Selection of crystals of space group P4/mmm by elastic constant C11

The question considered here is which of 17 crystals of space group P4/mmm has an elastic constant C11 of 54 GPa, within 10 GPa. The elastic constant C11 is calculated for one candidate at a time with SevenNet-l3i5 in SevenNet 0.13.0.

The table below gives, for each candidate, the volume per atom obtained in earlier calculations.

\begin{tabular}{lr}
\hline
candidate & volume per atom (Å³) \\
\hline
Ni5SiAs & 12.015 \\
NbAl5CuW & 15.105 \\
MnNi6Pt & 11.478 \\
HfNbCN & 11.577 \\
Ca2ZrSnO6 & 13.919 \\
Ba3ZnP2O & 31.224 \\
YHF2 & 20.554 \\
Ga2PtRh & 14.834 \\
ScAlN2 & 10.200 \\
Y2ZnPt & 22.395 \\
Ca2ZnCdS4 & 21.354 \\
ZrTiPb2O6 & 13.797 \\
Ta2Al8NiCu & 18.387 \\
BaSrIr2O6 & 13.154 \\
Sr2RuPbO6 & 14.232 \\
ZnGaCu2 & 13.390 \\
LaGa2BiO6 & 11.925 \\
\hline
\end{tabular}

Earlier results for crystals of space group P4/mmm show that those with a larger volume per atom mostly have a lower elastic constant C11. This guides the choice of candidates. The first calculation concerns Y2ZnPt, and the result is 115 GPa. This is too high, so a crystal with a larger volume per atom is taken next: Ba3ZnP2O, whose volume per atom is 31.224 Å³. It gives 52 GPa. The search thus ends with this crystal, whose value matches the target of 54 GPa within the tolerance.